The question here is at which pressure the density of Si (R-3) reaches 2.74 g/cm³, within 0.01 g/cm³. We'll answer it with SCC-DFTB calculations in DFTB+ 25.1. Keep in mind that the choices are 0, 2.5, 5 and 7.5 GPa. We can't do a run at any other setting.

We start at 0 GPa and get 2.57 g/cm³. The value so far is too low, and we know that pressure raises the density. That points us to 5 GPa, which gives 2.69 g/cm³.

A straight line through the last two runs hits the target at about 7.1 GPa. The nearest setting we can use is 7.5 GPa, which gives 2.74 g/cm³. This result meets the target within the tolerance, and with three runs made, we're finished.

Putting all of those runs in one place, in order, gives the following table.

| pressure (GPa) | density (g/cm³) |
|---|---|
| 0 | 2.57 |
| 5 | 2.69 |
| 7.5 | 2.74 |